The lattice parameter a of TiAl (P4/mmm) should come to 2.84 Å, give or take 0.01 Å. We vary the pressure and compute the lattice parameter a with PET-OMat-S in UPET. The search is limited to 0, 2, 4, 6 and 8 GPa. Runs at other settings are not possible.

A first calculation at 8 GPa returns 2.77 Å. So far the result is too low. We know that pressure usually shortens the lattice parameters. This points to 4 GPa, which gives 2.80 Å. A linear estimate from the last two runs points to about −1.3 GPa. We run the nearest setting, 0 GPa, and get 2.83 Å. This is within the tolerance, so the search ends.

The runs appear below in the order in which they were done.

\begin{tabular}{lr}
\hline
pressure (GPa) & a (Å) \\
\hline
8 & 2.77 \\
4 & 2.80 \\
0 & 2.83 \\
\hline
\end{tabular}